Using PBE0 in VASP, candidates from 15 crystals of two elements are calculated one after another to find a minimum direct gap of 3.8 eV, within 0.2 eV. All calculations start from structures previously relaxed with PBEsol.

Known in advance, the mean atomic mass of the candidates is shown below.

```
candidate,mean atomic mass (u)
AlF3 (ReO3 type),21
SrTe (rock salt),108
ZnS (zinc blende),49
OsSe2 (Pnnm),116
MgTe (wurtzite),76
Hf3N4 (Fd-3m),84
CaCl2 (Pnnm),37
LiC (Immm),9
ZnS (P6_3mc),49
Na3Sb (P6_3/mmc),48
GeO2 (C2/c),35
SnO2 (P3_121),50
Si3N4 (Fd-3m),20
NiF2 (P4_2/mnm),32
MgS (rock salt),28
```

The choice draws on earlier results for crystals of two elements: those with a higher mean atomic mass mostly show a smaller minimum direct gap.

A first calculation, for Si3N4, yields a minimum direct gap of 5.5 eV.

This is too high, so a crystal with a higher mean atomic mass is next: CaCl2, with 37 u. It gives 7.8 eV.

Against the rule of thumb, CaCl2 takes the result further from the target. The mean atomic mass alone does not decide, and the search goes on. Since the result is above the target, the next candidate has a higher mean atomic mass. The choice is Hf3N4 (84 u), which gives 2.8 eV.

According to a straight line through the last two points, a mean atomic mass of about 75 u should meet the target. The closest remaining choice, MgTe at 76 u, gives 4.0 eV.

With this result, the crystal sought has been found.